## Progress on a search of crystals that contain selenium by effective hole mass

We are looking for a crystal among 11 crystals that contain selenium whose effective hole mass is 0.560 mₑ, to within 0.020 mₑ. Each candidate is calculated with r2SCAN in VASP 6.6.1, one after the other. For each candidate, the band gap is known from previous calculations, as listed below.

| candidate | structure | band gap (eV) |
|---|---|---|
| Cd5TeSe4 | I-4m2 | 0.9 |
| NaInSe2 | I-42d | 2.0 |
| MgCu2GeSe2S2 | C2 | 0.8 |
| In2CdSe4 | I-4 | 1.4 |
| ScAgSe2 | P2_12_12_1 | 1.1 |
| MgZnCd6Hg2Se10 | P1 | 0.8 |
| Cd4Te2SeS | P-42m | 0.9 |
| Mg2ZnCd2Se2S3 | Cm | 2.1 |
| Cd6Te4SeS | C222 | 1.0 |
| MgSc2Se4 | spinel | 1.5 |
| Zn3PbTe2Se2 | Pm | 0.9 |

For crystals that contain selenium, previous results suggest that the band gap and the effective hole mass tend to rise together: a larger band gap mostly means a larger effective hole mass. The search makes use of this.

1. A first run for Cd4Te2SeS yields 0.229 mₑ.
2. The target lies higher, so we went to a crystal with a larger band gap: NaInSe2, at 2.0 eV, which gives 0.571 mₑ.

This crystal meets the target within the tolerance, so no further candidates were needed after two runs.